A worked search through crystals of space group Cm for a given effective hole mass

The task is to find which of 11 crystals of space group Cm has an effective hole mass of 0.66 mₑ, within 0.03 mₑ. For this, the effective hole mass of one candidate after another is calculated with PBE, using VASP. The minimum direct gap of each candidate is known from earlier calculations and is listed in the following table.

| candidate | minimum direct gap (eV) |
|---|---|
| YSc2In2N5 | 1.40 |
| AlGa2BN4 | 2.66 |
| Al12Sb3As8P | 1.34 |
| Al2In3BP6 | 0.62 |
| VGaSb4S10 | 0.76 |
| KZrTiBiO6 | 3.15 |
| Pb3TeSeS | 0.58 |
| ScAl2GaN4 | 3.15 |
| LuY3O6 | 4.32 |
| ZnBe3TeSe2S | 1.75 |
| HfTiSi8C10 | 1.03 |

In earlier results for crystals of space group Cm, crystals with a larger minimum direct gap mostly showed a larger effective hole mass. Candidates are therefore picked with this trend in mind.

To begin with, the effective hole mass of Pb3TeSeS is calculated. It is 0.25 mₑ.

The value is too low. The next candidate is therefore YSc2In2N5, whose minimum direct gap of 1.40 eV is larger, and 0.51 mₑ is found for it.

A linear estimate from the last two results gives a minimum direct gap of about 1.87 eV for the target. Among those left, ZnBe3TeSe2S is nearest with 1.75 eV. It gives 0.36 mₑ.

The result for ZnBe3TeSe2S has moved away from the target, against the rule of thumb. So minimum direct gap is not all that counts, and the search is continued. A larger minimum direct gap should bring the value up, so AlGa2BN4 is chosen, with 2.66 eV. Its result is 0.64 mₑ.

Since the result is close enough to the target, 0.66 mₑ, this crystal is taken as the answer.